# Search over strain along [0001] under uniaxial stress for a target uniaxial stress in HfSiC2 (R3m)

The aim is to find the strain along [0001] under uniaxial stress that brings the uniaxial stress of HfSiC2 (R3m) to -3.2 GPa, within 0.6 GPa. We answer this with optB88-vdW in CP2K. The available settings are limited to -2, -1, +1 and +2 %.

Our starting point is -2 %, with a result of -6.5 GPa. The current value is too low. Since more stretching needs more tensile stress, the next run uses +1 % and gives 3.2 GPa. A straight line through the last two runs reaches the target at about -1.0 %. The nearest available setting is -1 %, which gives -3.2 GPa. The search therefore ends after three runs, since the result falls within the tolerance.